At which pressure does the Fermi velocity of AuBi3 (P4/mmm) reach 11.247 ×10⁵ m/s, within 0.020 ×10⁵ m/s? I answer this with PBE calculations in FLEUR. The crystal structures had been relaxed with PBEsol before these calculations. Runs were possible only at 0, 1, 2, 3 and 4 GPa, so the answer is limited to these settings.

At 3 GPa, the first result is 11.167 ×10⁵ m/s.
This is below the target, and one run does not show which way to move. A second run at 1 GPa gives 10.982 ×10⁵ m/s.
A straight line through the last two runs reaches the target at about 3.9 GPa. The nearest available setting is 4 GPa, which gives 11.250 ×10⁵ m/s.
This result is within the tolerance, which ends the search after three runs.

All runs mentioned so far are summarized below, in the order they were done.

| pressure (GPa) | mean Fermi velocity (×10⁵ m/s) |
|---|---|
| 3 | 11.167 |
| 1 | 10.982 |
| 4 | 11.250 |